### Looking for the share of Si replaced by Ge that gives Ti3NiSi4 (Pm) the wanted lattice parameter a

This search looks for the share of Si replaced by Ge that brings the lattice parameter a of Ti3NiSi4 (Pm) to 5.0108 Å (tolerance 0.0040 Å). Calculations use PET-OMAD-S in UPET. The available settings are limited to 0, 6.25, 12.5 and 25 %, and the answer must be sought among these.

The first run, at 0 %, gives 4.9263 Å.

First run was at the edge of the available settings, and the value fell short. That leaves only settings on one side to try. Running 12.5 % next: 4.9665 Å.

Going by a linear estimate, about 26.3 %. The nearest setting is 25 %, giving 5.0108 Å.

This falls within the tolerance of the target, and the search ends after three runs.